The biaxial strain in its plane at which the ionisation energy of HfSn3S8 (single layer) reaches 6.808 eV, within 0.010 eV, was determined by calculations with PBEsol in VASP 6.6.1. The settings at which runs are possible are limited to -1, 0, +1 and +2 %.

The first run, at 0 %, gave 6.741 eV.
Too low a value was obtained, and one run does not show which way to go. A second run at +1 % gave 6.815 eV.
This agrees with the target of 6.808 eV within the tolerance. In total, two runs were made.